Goal: among 11 sulfur-doped crystals, find one whose change in volume per atom is 3.7 % within 0.2 %. Method: MACE-MPA-0 calculations in MACE 0.3.16, one candidate after another. Earlier calculations give the distance to the site's neighbours of each candidate, as listed below.

```
candidate,crystal structure,defect,mean distance to neighbours (Å)
BaAgAs,P6_3/mmc,"S-doped, cell of 24 atoms",2.7883
IrO2,P4_2/mnm,"S-doped, cell of 24 atoms",2.1290
Al2PN,R-3m,"S-doped, cell of 28 atoms",2.4558
Li3BrCl2,Immm,"S-doped, cell of 30 atoms",2.4322
In7Sb2As5,C2/m,"S-doped, cell of 28 atoms",2.8727
AlGa2N3,P3m1,"S-doped, +4.5% biaxial strain in the (0001) plane, cell of 24 atoms",2.2809
La4BiSb3,Pm-3m,"S-doped, cell of 32 atoms",3.1730
AlGa3In2Sb6,P3m1,"S-doped, cell of 36 atoms",2.5867
GaAlN2,P-4m2,"S-doped, cell of 32 atoms",2.2649
Sc5InN6,Cmmm,"S-doped, cell of 24 atoms",2.4420
Zr2Hf2CN3,R3m,"S-doped, cell of 32 atoms",2.4554
```

For sulfur-doped crystals, earlier results give a useful rule: when the distance to the site's neighbours is larger, the change in volume per atom is mostly smaller. The choice below follows this rule.

1. Candidate 1 is S-doped In7Sb2As5, with a calculated change in volume per atom of -1.6 %.
2. The value is short of the target, so a crystal with a smaller distance to the site's neighbours comes next. For S-doped IrO2, with 2.1290 Å, the result is 3.7 %.

This crystal meets the target of 3.7 % within the tolerance. The search ends here, after two runs.